### Finding the strain along [100] under uniaxial stress that gives W3MoS8 (Imm2) a target minimum direct gap

For W3MoS8 (Imm2) we ask which strain along [100] under uniaxial stress gives a minimum direct gap of 1.725 eV within 0.004 eV. The answer comes from a series of GFN1-xTB calculations carried out in tblite 0.8.0. Keep in mind that the structures were not relaxed with the same method: the relaxation was done with r2SCAN+D3(BJ). Keep in mind that runs are possible only at -1.5, -1, -0.5 and 0 %.

Our first calculation is at 0 %. It gives 1.635 eV. The first run used a setting at one end of the range, and its value came out too low. That leaves only settings on one side, so the next run uses -0.5 %, which gives 1.665 eV.

From the last two runs, a straight line suggests -1.50 %. We take the nearest available setting, -1.5 %, and obtain 1.724 eV. Since this lies within the tolerance, we stop here.

The following table summarises the runs discussed so far, from first to last.

```
strain (%),minimum direct gap (eV)
0,1.635
-0.5,1.665
-1.5,1.724
```